Matching a desired minimum direct gap across crystals that contain silicon

To find a crystal among 16 crystals that contain silicon with a minimum direct gap of 6.078 eV (within 0.200 eV), candidates were calculated one after another at the r2SCAN level using VASP 6.6.1. The geometries were taken from earlier relaxations performed with PBEsol. The following table lists the mean atomic mass, already known, for each of the candidates.

| candidate | structure | mean atomic mass (u) |
|---|---|---|
| Li4Ti2SiPbO10 | P-4m2 | 28.82 |
| CrSi2 | P6_222 | 36.06 |
| Zr3SiO8 | R-3m | 35.81 |
| Si7Ge | P-43m | 33.65 |
| SiO2 | I4/mmm | 20.03 |
| HfSiO4 | P-4m2 | 45.10 |
| Si5Sn | Imm2 | 43.19 |
| OsSi | P2_13 | 109.16 |
| Zr3Si3N8 | R3 | 33.57 |
| SiCO4 | I4_1md | 17.35 |
| ZrSi3O8 | C2/m | 25.29 |
| Sc3Si6N11 | P4bm | 22.87 |
| SiSe2 | C2 | 62.01 |
| Al2Fe3Si3 | P-1 | 38.22 |
| Nb4Co4SiGe3 | P-43m | 71.11 |
| Si5Pb | C2/m | 57.94 |

For crystals that contain silicon, earlier results indicate that the minimum direct gap is mostly smaller where the mean atomic mass is higher. We use this to guide the choice.

The first candidate is Si5Sn, with a calculated minimum direct gap of 0.766 eV. Since the result falls short of the target, we moved to a lower mean atomic mass and calculated SiO2 (20.03 u), obtaining 6.031 eV. The search therefore ends with this crystal, which is the one that was sought.